# Search among crystals of space group I-4m2 for a target band gap

The aim is to find, among 8 crystals of space group I-4m2, one with a band gap of 3.4 eV, within 0.1 eV. Candidates are calculated one after the other with PBEsol in PySCF 2.15.1. The crystal structures were relaxed beforehand with r2SCAN.

The following table gives the mean atomic mass of each candidate, known before the search.

```
candidate	mean atomic mass (u)
Ga2CuSbS2	64.8
Al2BAsP2	33.6
TaAlSiGeO8	36.4
Ga2CuAsS2	57.0
In2AgAsSe2	95.1
YTaSiGeO8	41.5
In5SbP4	82.0
Al5As2P3	37.8
```

Previous results on crystals of space group I-4m2 indicate that the band gap is mostly smaller when the mean atomic mass is higher. This trend directs the search. The first candidate is In2AgAsSe2. Its band gap comes out as 0.0 eV. The result falls short of the target. Next comes YTaSiGeO8, whose mean atomic mass is lower at 41.5 u. Result: 3.4 eV. With this result inside the tolerance, the crystal is identified and the search is complete after two runs.